We look among 13 crystals of two elements for one with a linear thermal expansion coefficient at 300 K of 5.1 ×10⁻⁶/K, to within 0.6 ×10⁻⁶/K. Each candidate is calculated separately with PBEsol in VASP.

From earlier calculations, the shear modulus of each candidate is already known:

| candidate | structure | shear modulus (GPa) |
|---|---|---|
| AgRh3 | Cu3Au type | 96.73 |
| TiAs | NiAs type | 68.71 |
| TiMo | CsCl type | 13.86 |
| SiS2 | I-42d | 19.40 |
| YRh2 | cubic Laves | 73.00 |
| ZrS2 | Fd-3m | 28.19 |
| SiO2 | Pa-3 | 227.59 |
| PtRu3 | Cu3Au type | 210.39 |
| Al3Ag | Cu3Au type | 23.37 |
| LiMg | WC type | 9.20 |
| TiBe | CsCl type | 77.70 |
| Pt3Pb | Cu3Au type | 51.68 |
| NiRh3 | P-6m2 | 105.55 |

We rely on a trend seen earlier for crystals of two elements: where the shear modulus is higher, the linear thermal expansion coefficient at 300 K is mostly smaller. This helps decide which candidate comes next. The calculation for NiRh3, our first candidate, returns 8.4 ×10⁻⁶/K. That is above the target, so the next candidate should have a higher shear modulus: PtRu3, whose shear modulus is 210.39 GPa. It gives 7.3 ×10⁻⁶/K. To bring the value down toward the target, we try a higher shear modulus. SiO2, at 227.59 GPa, gives 4.8 ×10⁻⁶/K. This crystal falls within the tolerance of the target, so the search ends with it.